Let's find the biaxial strain in the (001) plane at which the mean nearest-neighbour distance of ZrCo2Si2 (I4/mmm) hits 2.364 Å, within 0.003 Å. We use the unnamed code with PBEsol for each run. Keep in mind that runs are possible only at -3, -1.5, 0, +1.5 and +3 %, and at no other setting.

The first run is at 0 %, and it gives 2.350 Å. The value so far is too low. We know that stretching a crystal usually moves its atoms apart, so the next setting should be on the side this points to. That is +3 %, and it gives 2.378 Å. The linear estimate from the last two runs is about +1.5 %. We take +1.5 %, the nearest setting we have, which gives 2.364 Å. This is close enough to 2.364 Å, and we can stop after three runs.